We look among 8 crystals that contain barium for one with a volume per atom of 29.142 Å³, within 0.600 Å³. The volume per atom is calculated with LDA in the unnamed code, one candidate after another.

Before the search begins, the mean atomic mass is known for all candidates. The values are listed below.

```
candidate  structure  mean atomic mass (u)
Ba2CuHgO4     P4/mmm                 75.35
Ba2Cl2O         Ibam                 72.31
BaCaTi2O6     P4/mmm                 36.91
BaSrHf2O6     Pmc2_1                 67.79
BaAu5         P6/mmm                187.03
Ba2I2O          Ibam                108.89
Ba2Br2O         Ibam                 90.09
Ba2TaBiO6       I4/m                 76.06
```

To guide the choice, we rely on earlier results for crystals that contain barium: in these, a higher mean atomic mass is mostly found together with a larger volume per atom. Our first calculation is for Ba2Cl2O, and the result is 26.667 Å³. We are below the target, so a crystal with a higher mean atomic mass comes next. For Ba2Br2O, with 90.09 u, the value is 28.992 Å³. With this value inside the tolerance, the search is complete after two runs, and this crystal is the one sought.